**Finding a crystal among crystals that contain zirconium that has the wanted formation energy**

Question: which of 11 crystals that contain zirconium reaches a formation energy of -2.18 eV/atom, to within 0.10 eV/atom? Candidates are run one after another with PBE in Quantum ESPRESSO. The mean nearest-neighbour distance of every candidate is already known from earlier calculations:

\begin{tabular}{lrr}
\hline
candidate & structure & mean nearest-neighbour distance (Å) \\
\hline
Zr3Ta3Sb4 & Amm2 & 2.881 \\
ZrHf2SnO8 & Pm & 2.049 \\
ZrFePdSi2 & I-4m2 & 2.461 \\
Zr2HfO6 & I4/mmm & 2.209 \\
Zr2Hf3N5 & C2/m & 2.260 \\
ZrTi2N3 & Immm & 2.142 \\
Zr2Ti4NbN7 & R-3m & 2.178 \\
Sr2ZrTiO6 & Pmna & 2.119 \\
LiZr2AlO6 & P4/mmm & 2.177 \\
Zr4HfO10 & R-3m & 2.209 \\
ZrHf3O8 & I-42d & 2.076 \\
\hline
\end{tabular}

Among crystals that contain zirconium, a larger mean nearest-neighbour distance has mostly gone with a higher formation energy in earlier results, and the search uses that as a guide. Starting with Sr2ZrTiO6, we get -3.17 eV/atom. That is too low, so next comes a crystal with a larger mean nearest-neighbour distance: Zr2Hf3N5, at 2.260 Å. It gives -1.74 eV/atom. Too high. We move to a smaller mean nearest-neighbour distance and try LiZr2AlO6 (2.177 Å), which gives -2.24 eV/atom. So this is the crystal we were looking for.